This search goes through 12 crystals that contain cadmium one at a time, calculating the bulk modulus with SevenNet-l3i5+D3(BJ) in SevenNet, until one reaches 71.0 GPa within 3.0 GPa. Values of volume per atom already calculated for the candidates:

```
candidate             volume per atom (Å³)
MgCdCl4 (C2/m)                      23.549
MgZn2CdO4 (Pm)                      13.132
Be3Cd3Se5S (P3m1)                   21.751
HgCdSe2 (P6_3mc)                    29.229
Mg3ZnCd2Se3S3 (P31m)                24.441
CdSe (wurtzite)                     28.788
Cd2GeSnO6 (R3)                      11.629
Mg3Cd3Se5S (P3m1)                   26.786
Mg3Zn2CdSe3S3 (P31m)                23.491
MgZn4CdTe6 (Cm)                     30.210
Zn4CdS5 (R3m)                       20.558
Zn3CdHg2S6 (Cm)                     22.481
```

The choice is steered by earlier results for crystals that contain cadmium, in which volume per atom and bulk modulus mostly move in opposite directions, a larger volume per atom going with a lower bulk modulus.

Starting with Mg3Cd3Se5S: 50.3 GPa. Since that is too low, MgCdCl4 is run next for its smaller volume per atom (23.549 Å³). It gives 21.2 GPa. MgCdCl4 went the wrong way, contrary to the rule of thumb. Clearly volume per atom does not settle the matter on its own, and we carry on. As the result is below the target, the next candidate should have a smaller volume per atom. MgZn2CdO4, at 13.132 Å³, comes out at 121.0 GPa. On a straight line through the last two results, the target would lie at a volume per atom of roughly 18.351 Å³. Among the remaining candidates Zn4CdS5 comes closest, with 20.558 Å³. It gives 72.6 GPa. This crystal meets the target of 71.0 GPa, so no further candidates need checking.